Which of 12 crystals that contain zinc has a band gap of 0.338 eV, within 0.040 eV? We calculated the band gap with PBE in VASP 6.6.1, one candidate at a time.

For each candidate, the mean nearest-neighbour distance is known from earlier calculations, as shown in the following table.

| candidate | structure | mean nearest-neighbour distance (Å) |
|---|---|---|
| Mg3ZnHg2S6 | P3m1 | 2.46 |
| Zn8Te3Se3S2 | Pm | 2.47 |
| Zn5Cd3Se3S5 | Cm | 2.43 |
| LaZn2Si2 | Imm2 | 2.61 |
| Zn2CdSnO4 | Pm | 2.06 |
| ZnHgSe2 | R-3m | 2.75 |
| Mn2ZnCd | P4/mmm | 2.70 |
| Mg8ZnCdO10 | R-3m | 2.14 |
| ZnAlCuAs2 | Pmmm | 2.56 |
| Zn2CdHg3S6 | P3m1 | 2.47 |
| Zn6Te2Se3S | P3m1 | 2.48 |
| Zn3TeSeS | Cm | 2.44 |

The choice of candidates followed a trend from earlier results for crystals that contain zinc. In these, the band gap mostly falls as the mean nearest-neighbour distance rises. We began with Mg8ZnCdO10, which gives 2.232 eV. The result exceeds the target. Mn2ZnCd, with its larger mean nearest-neighbour distance of 2.70 Å, gives 0.000 eV. The linear estimate for the mean nearest-neighbour distance is 2.62 Å. Among those left, LaZn2Si2 is closest, at 2.61 Å. Its value is 0.000 eV. The result falls short of the target. Zn6Te2Se3S, with its smaller mean nearest-neighbour distance of 2.48 Å, gives 0.339 eV. It is therefore the crystal we were looking for. The search took four runs.